### A computational search of crystals that contain tellurium for a specified formation energy

The formation energy is to be calculated, candidate by candidate, for 13 crystals that contain tellurium until one matches -0.169 eV/atom within 0.040 eV/atom. All runs use vdW-DF3-opt1 in Quantum ESPRESSO 7.5.

Previous calculations provide the following values of volume per atom for the candidates:

```
candidate,structure,volume per atom (Å³)
GeSb2Te4,I-4m2,31.3
Sn2TeSe,Pmn2_1,29.1
ScGeBiTe4,I-4m2,31.1
Pb2TeSe,Pmn2_1,31.5
BiTeI,P3m1,37.3
CdSn4Te5,I4,30.9
Sc2GeTe,R-3m,22.6
AsTeI,P3m1,31.3
Ga2TeSeS,Cc,26.5
Ge2Sb2Te5,P-3m1,29.7
Zr2TeSeS2,P2/m,24.9
TiTe2,P6_3/mmc,27.0
TiTe2,CdI2 type,26.1
```

Prior data on crystals that contain tellurium link a larger volume per atom with a higher formation energy in most cases. This relation directs the search. Starting with TiTe2 (CdI2 type), we obtain a formation energy of -0.725 eV/atom. The result falls short of the target. We turn to GeSb2Te4, whose volume per atom is larger at 31.3 Å³, and obtain 0.003 eV/atom. A linear estimate from the last two results places the target near a volume per atom of 30.1 Å³. The closest remaining candidate, Ge2Sb2Te5 at 29.7 Å³, yields -0.094 eV/atom. A straight line through the last two results puts the target at a volume per atom of about 28.5 Å³. Of the remaining candidates, Sn2TeSe comes nearest (29.1 Å³) and gives -0.361 eV/atom. The search ends without a match. The results so far and the guiding rule place the wanted crystal at a volume per atom between 29.1 Å³ and 29.7 Å³, yet no untried candidate lies in that interval. The closest result, -0.094 eV/atom, belongs to Ge2Sb2Te5.